At what biaxial strain in the (001) plane does the maximum atomic spin moment of HfVN2 (Pmmm) come to 1.500 μB, within 0.007 μB? Calculations with PBE in Quantum ESPRESSO answer this. The available settings are limited to -2.25, -1.5, -0.75 and 0 %.

Our first try is at 0 %, which gives 1.534 μB.

The first run already used a setting at one end of the range, and its result came out too high. That leaves only the settings on one side, so the next run uses -0.75 %, which gives 1.503 μB. This is close enough to the target, and no further runs are needed.